Which of 10 crystals of four elements has a mean nearest-neighbour distance of 2.41 Å, within 0.02 Å, is determined by calculating the mean nearest-neighbour distance of one candidate at a time with PBEsol0 in VASP 6.6.1.

The mean atomic mass of each candidate is already known and is listed below.

```json
[
  {"candidate": "InCdBiTe", "structure": "R3m", "mean atomic mass (u)": 140.95},
  {"candidate": "InCdSbTe", "structure": "R3m", "mean atomic mass (u)": 119.15},
  {"candidate": "AlGaTl2Se4", "structure": "I-42m", "mean atomic mass (u)": 102.67},
  {"candidate": "InCdAsTe", "structure": "R3m", "mean atomic mass (u)": 107.44},
  {"candidate": "BeCu2GeTe4", "structure": "I-4", "mean atomic mass (u)": 89.89},
  {"candidate": "BeCu2GeSe4", "structure": "I-4", "mean atomic mass (u)": 65.58},
  {"candidate": "Be2SiSnAs4", "structure": "I-4", "mean atomic mass (u)": 58.06},
  {"candidate": "Ga2CdSiAs4", "structure": "I-42m", "mean atomic mass (u)": 72.45},
  {"candidate": "Be2SiSnSb4", "structure": "I-4", "mean atomic mass (u)": 81.48},
  {"candidate": "In2CdSiAs4", "structure": "I-42m", "mean atomic mass (u)": 83.73}
]
```

Within crystals of four elements, earlier results associate a higher mean atomic mass mostly with a larger mean nearest-neighbour distance, which guides the choice.

InCdSbTe is calculated first. Its mean nearest-neighbour distance is 2.79 Å. As the result lies above the target, BeCu2GeSe4 is chosen next for its lower mean atomic mass of 65.58 u. It yields 2.28 Å. The last two results, taken on a straight line, reach the target at a mean atomic mass of approximately 79.24 u. The candidate closest to this value is Be2SiSnSb4 (81.48 u), for which the result is 2.49 Å. A straight line through the last two results places the target at a mean atomic mass of about 75.42 u. Of the remaining candidates, Ga2CdSiAs4 comes closest, at 72.45 u, and gives 2.40 Å. This meets the target within the tolerance, and the crystal sought is thus identified.